**The biaxial strain in the (111) plane at which BP (zinc blende) has the wanted minimum direct gap**

Which biaxial strain in the (111) plane puts the minimum direct gap of BP (zinc blende) at 3.1 eV, within 0.1 eV? Calculations with r2SCAN in GPAW 26.7.0 settle it. Runs are only available at -4.5, -3, -1.5 and 0 %.

The first run, at 0 %, gives 3.6 eV. The value from the first run, at the edge of the available settings, is too high. That leaves one direction only, and -1.5 % gives 3.4 eV. That moved the right way but too little. At -3 % I get 3.1 eV. This is within the tolerance, and the search is done.